We look for the strain along [110] under uniaxial stress at which CoPt3 (Cu3Au type) has a uniaxial stress of -1.914 GPa, within 0.400 GPa. All runs use MACE-MPA-0 in MACE. Only the settings -1.5, -0.75, +0.75 and +1.5 % are available for runs.

The first run, at +0.75 %, gives 1.865 GPa. The value so far is too high. Since more stretching needs more tensile stress, the next run used -0.75 %, which gave -2.139 GPa. This is close enough to the target, and the search ends after two runs.